In this section, 12 crystals of three elements were searched for one with a Debye temperature of 759.49 K to within 30.00 K. The runs were made one after another with PBEsol in VASP 6.6.1.

Previous calculations supplied the mean nearest-neighbour distance of all candidates, which are set out in the following table.

```
candidate  structure  mean nearest-neighbour distance (Å)
Na5LiS3         Imm2                                2.689
Sc3GaN4       P4/mmm                                2.170
Y2C3N6          C2/m                                1.426
ZrSi5N8         R-3m                                1.845
TiTaAl6         Cmmm                                2.696
CaSnTe2       P4/mmm                                3.150
NbV2Si6         C222                                2.488
ZrSiC2        P4/mmm                                2.225
CaPbBi2       P4/mmm                                3.431
ScIn2N3         Immm                                2.272
La3YAs4        Pm-3m                                3.014
Ba3PbTe4       Pm-3m                                3.419
```

The selection was guided by earlier results for crystals of three elements, in which the Debye temperature was mostly lower where the mean nearest-neighbour distance was larger.

Starting with CaPbBi2, the calculation gave 118.27 K. As the value was below the target, ZrSiC2 was calculated next, having a smaller mean nearest-neighbour distance, 2.225 Å. It gave 738.87 K. It was thus the crystal that had been looked for, with a result matching the target of 759.49 K.